Problem: find the biaxial strain in the (0001) plane for which the calculated volume per atom of AlCuO2 (R-3m) lies within 0.030 Å³ of 9.860 Å³. Method: PBEsol, in VASP 6.6.1. Only the following settings are available for runs: -3, -2, -1 and 0 %.

A first calculation at −2 % yields 9.595 Å³. Here stretching a crystal usually gives it more volume. With the value so far too low, that places the next run at −1 %, and the result there is 9.761 Å³. From a straight line through the last two points we estimate −0.4 %. The closest setting available is 0 %, giving 9.927 Å³. We are left with two neighbouring settings, −1 % and 0 %, whose results bracket the target of 9.860 Å³ without either falling within the tolerance. The closer result belongs to 0 %: 9.927 Å³. A straight line through both results meets the target at about −0.4 %.